For CaCN2 (R-3m), the maximum zone-centre vibration frequency depends on the share of Ca replaced by Mg. The search seeks a maximum zone-centre vibration frequency of 2076 cm⁻¹, within 4 cm⁻¹. The calculations use VASP with PBEsol. Calculations are available only at 0, 33.3, 66.7 and 100 %.

The search starts at 66.7 %. This gives 2120 cm⁻¹. The value is too high. With only one run, the direction is unclear. A run at 33.3 % gives 2097 cm⁻¹.

A straight line through the last two runs reaches the target at about 3 %. The nearest available setting is 0 %. It gives 2074 cm⁻¹. With 2074 cm⁻¹ at 0 %, the target is met. The search used three runs.

All runs are given in the following table. They appear in the order in which they were made.

```
share replaced (%)  max. vibration at Γ (cm⁻¹)
66.7                                      2120
33.3                                      2097
0                                         2074
```